## Which strain along [0001] under uniaxial stress gives NaAuTe (P6_3/mmc) the wanted uniaxial stress

Search over the strain along [0001] under uniaxial stress for NaAuTe (P6_3/mmc), target uniaxial stress 0.12 GPa, tolerance 0.02 GPa. Method PBE, program VASP. Settings that can be run are limited to -1, -0.5, +0.5 and +1 %.

The first calculation, at +1 %, yields 0.23 GPa.

With the value too high, −0.5 % is taken next, since more stretching needs more tensile stress. Obtained: −0.12 GPa.

The last two runs, joined by a straight line, put the target near +0.53 %. At +0.5 %, the nearest setting, the result is 0.12 GPa.

The target was 0.12 GPa, and this result is within tolerance. Done.